**Selecting one of the crystals of space group P4/mmm by maximum zone-centre phonon frequency without LO shift**

Which of 10 crystals of space group P4/mmm has a maximum zone-centre phonon frequency without LO shift of 307 cm⁻¹, within 20 cm⁻¹? I calculated the maximum zone-centre phonon frequency without LO shift with LDA in the unnamed plane-wave code, one candidate at a time.

For each candidate, the mean nearest-neighbour distance is already known from earlier calculations. I collect these values in the following table.

```
candidate,mean nearest-neighbour distance (Å)
LaLuAl2O6,1.98
Zr2CN,2.29
CaHf2PbO6,2.19
TiAl2BiO6,1.95
SrCaSn2O6,2.16
Mg4Bi2Se,2.85
HfSnO4,2.17
ZrHfO4,2.17
TiInN2,2.18
CsPbBr2Cl,3.06
```

For crystals of space group P4/mmm, earlier results indicate that a larger mean nearest-neighbour distance mostly goes with a smaller value of maximum zone-centre phonon frequency without LO shift, and I chose the candidates with this in mind.

My first calculation was for CaHf2PbO6. The result is 833 cm⁻¹. That is too high, so I turned next to a crystal with a larger mean nearest-neighbour distance: CsPbBr2Cl, whose mean nearest-neighbour distance is 3.06 Å. It gives 153 cm⁻¹. A straight line through the last two results puts the target at a mean nearest-neighbour distance of about 2.86 Å. Of the remaining candidates, Mg4Bi2Se comes closest (2.85 Å), and it gives 266 cm⁻¹. Since the result is too low, the next candidate has a smaller mean nearest-neighbour distance. I chose Zr2CN (2.29 Å), which gives 530 cm⁻¹. I made four runs in total and did not find the crystal I was looking for. By the rule behind the search and the values obtained, its mean nearest-neighbour distance should lie between 2.29 Å and 2.85 Å. None of the candidates left untried falls in that window. The nearest value came from Mg4Bi2Se, with 266 cm⁻¹.